Question: at which strain along [100] under uniaxial stress does the band gap of CuAgS (Cmcm) reach 0.235 eV, within 0.020 eV? Calculations with MS2 in VASP 6.6.1 are used to answer it. All calculations start from structures relaxed earlier with r2SCAN. Only the settings -1.2, 0, +1.2 and +2.4 % are accessible to the calculations.

At 0 %, the first calculation yields 0.342 eV. Too high. A second run at -1.2 % is needed to see which way the value moves. It gives 0.236 eV. This meets the target of 0.235 eV within the tolerance, and the search is complete after two runs.